The question was which strain along the line at right angles to a shortest lattice vector under uniaxial stress brings the band gap of BiSbTe2Se (single layer) to 1.478 eV, give or take 0.020 eV. I answered it with PBE0@PBE runs in GPAW. I didn't relax the structures with the method used here. They had been relaxed with r2SCAN beforehand. Keep in mind that the settings are limited to 0, +1.5, +3 and +4.5 %.

First I tried 0 %. The result was 1.685 eV. The first run used a setting at one end of the range, and its value was too high. So only settings on one side are left. Next I tried +3 %. It gives 1.485 eV. This lies within the tolerance of the target. The search took two runs.